Starting from 10 crystals of the Cu3Au type that contain iridium, candidates were calculated one by one with PET-OMat-S in UPET 0.3.1 to find one with a Young's modulus of 234.51 GPa, within 10.00 GPa.

The table below lists the formation energy of the candidates, taken from earlier calculations.

<table>
<tr><th>candidate</th><th>formation energy (eV/atom)</th></tr>
<tr><td>Cu3Ir</td><td>0.113</td></tr>
<tr><td>TaIr3</td><td>-0.687</td></tr>
<tr><td>Pd3Ir</td><td>0.126</td></tr>
<tr><td>ZrIr3</td><td>-0.751</td></tr>
<tr><td>PdIr3</td><td>0.173</td></tr>
<tr><td>HfIr3</td><td>-0.805</td></tr>
<tr><td>CoIr3</td><td>0.038</td></tr>
<tr><td>NbIr3</td><td>-0.589</td></tr>
<tr><td>CuIr3</td><td>0.227</td></tr>
<tr><td>FeIr3</td><td>-0.043</td></tr>
</table>

Among crystals of the Cu3Au type that contain iridium, a higher formation energy mostly went with a lower Young's modulus in earlier results, and the search made use of this.

The search started from HfIr3, which gave 393.81 GPa. Since the value was too high, FeIr3 was calculated next, as its formation energy of -0.043 eV/atom was higher. The result was 353.83 GPa. The value exceeded the target, so the search moved to a higher formation energy, taking CuIr3 (0.227 eV/atom). It gave 214.20 GPa. The straight line through the two latest results met the target at a formation energy of about 0.188 eV/atom, and PdIr3, at 0.173 eV/atom, was the nearest candidate left. It gave 329.33 GPa. The search ended without a match. Based on the results obtained and the rule that guided the search, the wanted crystal was expected to have a formation energy between 0.173 eV/atom and 0.227 eV/atom, but none of the untried candidates fell in that range. The closest result was that of CuIr3, at 214.20 GPa.